The task is to find the strain along [001] under uniaxial stress at which the mean nearest-neighbour distance of TiW3 (P2/m) reaches 2.6858 Å, within 0.0020 Å. Calculations with LDA in GPAW 26.7.0 answer this. Calculations are available only at -1.5, -0.75, 0, +0.75 and +1.5 %.

The first run is at 0 %. It gives 2.6758 Å.

A result that is too low calls for a change of setting. The change is chosen because stretching a crystal usually moves its atoms apart. +0.75 % is taken next. It yields 2.6870 Å. This is within the tolerance. The search ends here.